Among 8 films with (100) faces, a crystal with a net spin moment per atom of 0.33 μB, within 0.04 μB, is sought. Candidates are calculated one after another with PBEsol, using the unnamed plane-wave code. For each candidate, the density of states near the Fermi level has already been calculated. The values are as follows.

| candidate | crystal structure | film | DOS within 0.2 eV of the Fermi level (states/eV per atom) |
|---|---|---|---|
| Th2Co3RuAs4(100) | – | 8 Å, Ru at the surface | 0.6 |
| FeNi3(100) | I4/mmm | 3.5 Å | 1.2 |
| MnFe5(100) | P2/m | 4.8 Å | 1.0 |
| CoRh(100) | C2/m | 8.3 Å | 1.4 |
| VO2(100) | – | 11 Å, O at the surface | 0.5 |
| Co4Pd3(100) | – | 10 Å, Pd at the surface | 1.1 |
| Mn2PtRuP2(100) | Pmn2_1 | 7.3 Å | 0.7 |
| CoNiCu(100) | I4mm | 3.7 Å | 1.3 |

For films with (100) faces, the net spin moment per atom is mostly larger where the density of states near the Fermi level is higher, according to earlier results. This relation informs the selection.

Beginning with FeNi3(100), the calculation yields a net spin moment per atom of 1.28 μB. As the value is too high, a candidate with a lower density of states near the Fermi level is selected, namely Mn2PtRuP2(100), with 0.7 states/eV per atom. Its result is 1.03 μB. The result lies above the target. Moving to a lower density of states near the Fermi level, the next candidate is VO2(100) (0.5 states/eV per atom), which gives 0.33 μB. This lies within the tolerance, and the crystal is accordingly the one being looked for.